At which strain along [0001] under uniaxial stress does the basal-plane product of resistivity and mean free path of WC (WC type) reach 21.38 ×10⁻¹⁶ Ω m², within 0.60 ×10⁻¹⁶ Ω m²? Calculations with PBEsol in VASP are used to answer this. Calculations are available at -2.4, -1.2, 0, +1.2 and +2.4 % and at no other settings.

The search opens with a run at +1.2 %, which gives 28.41 ×10⁻¹⁶ Ω m².
The value exceeds the target, but one run alone does not reveal which way the setting should change. A second run at -1.2 % gives 21.30 ×10⁻¹⁶ Ω m².
With 21.30 ×10⁻¹⁶ Ω m² at -1.2 %, the target of 21.38 ×10⁻¹⁶ Ω m² is reached within the tolerance. The search took two runs.
Between the calculated points, interpolation gives about -1.17 % as the setting for exactly 21.38 ×10⁻¹⁶ Ω m².